We determine the biaxial strain in the (0001) plane at which MoTeS (R3m) attains a mean nearest-neighbour distance of 2.494 Å to within 0.002 Å, using PBE+D3(BJ) in GPAW. No setting other than -3, -1.5, 0, +1.5 and +3 % can be sampled.

The search begins at 0 %, with a result of 2.514 Å.

−3 % is chosen next because the value is too high and stretching a crystal usually moves its atoms apart. This run gives 2.495 Å.

No further adjustment is required, as this result meets the tolerance.